# Which of the crystals that contain germanium has the wanted band gap

The search covers 10 crystals that contain germanium and seeks a band gap of 0.882 eV, within 0.100 eV. Each step is one LAK calculation in VASP 6.6.1. The geometries come from a prior relaxation with PBE. Known beforehand is the mean atomic mass of every candidate:

\begin{tabular}{lrr}
\hline
candidate & structure & mean atomic mass (u) \\
\hline
GeSn2C & P6\_3mc & 80.5 \\
GeSn & zinc blende & 95.7 \\
ZrGeO4 & P2\_12\_12 & 38.0 \\
GeSb2Se4 & I-4m2 & 90.3 \\
SiGe3 & R-3m & 61.5 \\
WGeO5 & Pmma & 48.1 \\
ZrHfGe2O8 & I-4 & 45.2 \\
ZrGeO4 & P2\_1/c & 38.0 \\
SiGe5N8 & I-4 & 35.9 \\
TiGeO4 & Pnc2 & 30.7 \\
\hline
\end{tabular}

For crystals that contain germanium, a higher mean atomic mass has mostly gone with a smaller band gap in earlier results, and the choice follows this.

For GeSn, the first candidate, the band gap is 0.000 eV. Since the value is too low, the next candidate has a lower mean atomic mass: GeSn2C, with 80.5 u. Result: 0.000 eV. Too low, so next a crystal with a lower mean atomic mass: SiGe3, at 61.5 u. It gives 0.870 eV. That is the crystal we were looking for, found after three runs.